For Na2TiWO6 (R3), we need the strain along [11-20] under uniaxial stress at which its mean nearest-neighbour distance comes to 2.0031 Å within 0.0006 Å. We find it with SevenNet-l3i5 runs in SevenNet. The available settings are -1.5, -1, -0.5 and 0 %, and runs are limited to these.

First, at −1 %: 1.9990 Å.

It is known that stretching a crystal usually moves its atoms apart. As the current value is too low, the search moves to −0.5 % and obtains 2.0028 Å.

The target of 2.0031 Å is thus met within the tolerance after two runs.